Our question: at what pressure does the lattice parameter a of NaLiSO (P3m1) reach 3.759 Å, within 0.020 Å? We answer it with PBE calculations in VASP 6.6.1. Keep in mind that we cannot pick any setting we like. Runs exist for 0, 5, 10 and 20 GPa and nothing else.

Run one, at 0 GPa, gives 4.041 Å. So far the value is too high. Since pressure usually shortens the lattice parameters, the search moves to 5 GPa. That run gives 3.865 Å. From a straight line through the last two results, we expect the target near 8.0 GPa. The nearest setting on offer is 10 GPa. There we get 3.756 Å. This is close enough to the target of 3.759 Å. We stop here.

All runs are collected in the following table. They appear in the order in which they were done.

```
pressure (GPa)  a (Å)
0               4.041
5               3.865
10              3.756
```